Which of 10 crystals of three elements reaches a mean nearest-neighbour distance of 2.240 Å within 0.030 Å? I address this with PBE calculations in VASP, one candidate after another. The following table lists the mean atomic mass of all candidates, which is known beforehand.

| candidate | structure | mean atomic mass (u) |
|---|---|---|
| Sc3In2N5 | I4/mmm | 43 |
| Zr3MoSi4 | Pm | 60 |
| HfTa3Si4 | Pmm2 | 104 |
| Al2CoW | P4/mmm | 74 |
| PbTiO3 | I4/mcm | 61 |
| Co4IrSi10 | I4/mmm | 47 |
| Cd2HgTe3 | Imm2 | 135 |
| La2Y2Si3 | P-6m2 | 77 |
| Fe3AsO7 | R3m | 32 |
| Si5Ge2C3 | I-4m2 | 32 |

Among crystals of three elements, a higher mean atomic mass has mostly gone with a larger mean nearest-neighbour distance in earlier results, and I rely on this to choose among the candidates.

1. I begin with Zr3MoSi4 and find a mean nearest-neighbour distance of 2.567 Å.
2. Since the value is too high, the next candidate should have a lower mean atomic mass. I take Fe3AsO7 (32 u), which yields 1.830 Å.
3. A straight line through the last two results puts the target at a mean atomic mass of about 48 u. Of the remaining candidates, Co4IrSi10 (47 u) comes closest and gives 2.328 Å.
4. From a linear estimate based on the last two results, I expect the target near a mean atomic mass of 44 u. The nearest remaining candidate is Sc3In2N5, at 43 u, which yields 2.253 Å.

I therefore take this crystal as the one I was looking for, since its result meets the target within the tolerance. In total I made four runs.